Among 15 crystals that contain niobium, we look for one with a density of 9.4 g/cm³, to within 0.1 g/cm³. Calculations use SCAN in VASP, one candidate per run. Here are the candidates with their known mean atomic masses:

| candidate | structure | mean atomic mass (u) |
|---|---|---|
| Zr3Hf2NbN6 | P3m1 | 67.3 |
| NbS | NiAs type | 62.5 |
| NbNi3 | Pmmn | 67.2 |
| Ta4NbVN6 | P3 | 79.3 |
| NbV | CsCl type | 71.9 |
| Nb2Pb4O9 | P-3m1 | 77.2 |
| NbMoC2 | Pmm2 | 53.2 |
| NbMoCN | Pmm2 | 53.7 |
| LiNbO3 | R-3c | 29.6 |
| Nb3Ge | Cu3Au type | 87.8 |
| NbB2 | P6/mmm | 38.2 |
| Ba2TiNbO6 | Fm-3m | 51.1 |
| Hf2TiNb2C5 | I4mm | 65.1 |
| LaNbO4 | P-4m2 | 49.3 |
| Ba2ZrNbO6 | Fm-3m | 55.5 |

Earlier results for crystals that contain niobium show that those with a higher mean atomic mass mostly have a higher density. We use this to guide the choice.

The calculation for NbMoC2, our first candidate, gives a density of 8.0 g/cm³. That's too low, so next is a crystal with a higher mean atomic mass: Hf2TiNb2C5, at 65.1 u. It gives 9.5 g/cm³. The value is within the tolerance, so the search ends with this crystal after two runs.